This memo describes a search among 12 films that contain barium for a crystal whose ionisation energy is 4.43 eV, within 0.10 eV. Each candidate is calculated in turn with PBEsol in Quantum ESPRESSO 7.5. For each candidate, the band gap has been calculated before. These values are collected in the table below.

```
candidate         crystal structure                     film  band gap (eV)
BaTe(110)                 rock salt                   14.7 Å           1.27
BaCO3(100)                     C2/m                   10.1 Å           3.89
BaP2C(10-10)                   R-3m                    9.0 Å           0.87
BaCl2(111)                 fluorite                    8.4 Å           5.45
BaSrZrTiO6(100)                 I-4                    5.7 Å           3.62
Ba9Sc2GaN9(0001)                  –   8 Å, Sc at the surface           0.38
BaS2(010)                      C2/c                    9.4 Å           1.75
BaSrHgAs2(11-20)               P3m1                    6.9 Å           0.96
BaCdTe2(110)                      –  10 Å, Cd at the surface           0.40
RbBa2PCl2(11-20)              P-6m2                    6.7 Å           0.43
BaIF(100)                    P4/nmm                   11.5 Å           3.66
BaSrZnAs2(11-20)               P3m1                    6.6 Å           0.94
```

For films that contain barium, earlier results indicate that the ionisation energy is mostly higher where the band gap is larger. The choice of candidates follows this trend.

The search begins with BaCl2(111). Its ionisation energy is 7.09 eV. The result is above the target. We therefore move to a crystal with a smaller band gap, namely BaS2(010) (1.75 eV), which gives 4.41 eV. That value is close enough to 4.43 eV, so this crystal is the one sought, found after two runs.